Out of 13 crystals that contain hafnium, we want the one with a band gap of 3.434 eV within 0.200 eV. The band gap comes from r2SCAN calculations in GPAW 26.7.0, done candidate by candidate.

The table below lists the formation energy of each candidate, taken from earlier calculations.

```
candidate    structure  formation energy (eV/atom)
ZrHfC2          P4/mmm                     -1.1032
HfWSi2O8          Imm2                     -2.6547
HfTiPb2O6         P4mm                     -2.6369
HfPd3       Cu3Au type                     -0.8734
Zr2Hf4CN5           Cm                     -1.8166
Y4Hf3SnO14        R-3m                     -3.5975
HfNbW2Mo2         Imm2                     -0.0586
Hf2SiSnO8        I-4m2                     -2.9561
Zr2HfPb3O9        P3m1                     -2.7355
Hf3CN2          P2_1/m                     -1.6984
ZrHfCo4          F-43m                     -0.1768
SrHf2SnO6         Amm2                     -3.1281
SrHf2PbO6       P4/mmm                     -3.1621
```

For crystals that contain hafnium, earlier results show a band gap that is mostly smaller where the formation energy is higher. We let this guide which candidate to try.

First up is SrHf2SnO6, with a result of 3.810 eV. To bring the value down we choose a higher formation energy: Hf2SiSnO8 has -2.9561 eV/atom and gives 4.235 eV. With Hf2SiSnO8 we went further from the target instead of closer. The formation energy clearly does not decide everything, but we continue. To bring the value down we choose a higher formation energy: HfTiPb2O6 has -2.6369 eV/atom and gives 2.822 eV. Fitting a straight line to the last two results gives an estimated formation energy of -2.7752 eV/atom. Zr2HfPb3O9, at -2.7355 eV/atom, is the best match left. It yields 3.498 eV. That meets the target of 3.434 eV within the tolerance, and the search stops here.